The pressure at which TiSi5N8 (I-4) reaches a target band gap

At which pressure does the band gap of TiSi5N8 (I-4) come to 4.337 eV, within 0.005 eV? I answered this with calculations using HSE06 in VASP. Before these calculations, I relaxed all structures with LDA. Only 0, 3, 6 and 9 GPa can be used as settings.

I started at 0 GPa, which gives 4.260 eV.

The value from the first run, taken at an end of the range, was too low. The settings left to try all lie on the same side of it. Of these, 3 GPa is next, with a result of 4.298 eV.

A linear estimate from the last two points gives about 6.1 GPa, so I chose the nearest available setting, 6 GPa. This yields 4.335 eV.

This is within the tolerance of the target, so I stopped the search here.